For LiOsO3 (R-3c), we vary the biaxial strain in the (0001) plane and calculate the density with LAK in VASP 6.6.1 until it meets 8.178 g/cm³, within 0.010 g/cm³. For this question, the workflow performs runs at -1.5, -0.75, 0, +0.75 and +1.5 % and at no intermediate setting.

Starting at 0 %, the calculation gives 8.073 g/cm³. Because stretching a crystal usually lowers its density, a result that is too low points to -1.5 % as the next setting. That run gives 8.176 g/cm³. With the result inside the tolerance around the target of 8.178 g/cm³, the search finishes after two runs.